## Searching sheets that contain iodine for a chosen electron affinity

We search 10 sheets that contain iodine for an electron affinity of 2.339 eV, within 0.090 eV, calculating one candidate at a time with HSE06@PBE in GPAW 26.7.0. The structures come from an earlier relaxation with r2SCAN+D3(BJ).

Previous calculations supply the band gap for all candidates, which the table shows.

| candidate | form | band gap (eV) |
|---|---|---|
| CdI2 | 2 layers | 3.203 |
| BiIO | 3 layers | 2.300 |
| BiI3 | single layer | 3.291 |
| Mg4I5Br3 | single layer | 4.716 |
| SbI3 | single layer | 2.821 |
| ZnI2 | 2 layers | 3.567 |
| NbI2O | single layer | 1.707 |
| Mg3ICl5 | single layer | 6.149 |
| BiSbI6 | single layer | 2.947 |
| SnPbI6 | 2 layers | 1.454 |

The choice follows a trend seen in earlier results for sheets that contain iodine. Those with a larger band gap mostly have a smaller electron affinity.

1. First we calculate SbI3, which gives an electron affinity of 3.676 eV.
2. That is too high, so we turn to a crystal with a larger band gap: Mg4I5Br3, with 4.716 eV. It gives 2.330 eV.

So this is the crystal we want. The search takes two runs in total.